Setting the Fermi velocity of Ir (fcc) by adjusting the biaxial strain in the (001) plane

At which biaxial strain in the (001) plane does the Fermi velocity of Ir (fcc) come to 7.8 ×10⁵ m/s, within 0.1 ×10⁵ m/s? This is determined here with PBE calculations carried out in Elk 10.4.9. The geometries were taken from an earlier relaxation with PBEsol. The calculations are possible at the settings -3, -1.5, 0, +1.5 and +3 % and at no others.

As a starting point, a run at 0 % yields 8.1 ×10⁵ m/s. The value lies above the target. Since one run alone does not indicate the direction to take, a second calculation is done at -3 %, which gives 8.3 ×10⁵ m/s.

A linear estimate from the last two points puts the target at roughly +4.5 %. The next run is therefore made at +3 %, the nearest available setting, and gives 7.5 ×10⁵ m/s. The target lies between the results at 0 % and +3 %, so the next run is made at +1.5 %, between the two. It gives 7.8 ×10⁵ m/s. With this result the target of 7.8 ×10⁵ m/s is met within the tolerance, and the search ends.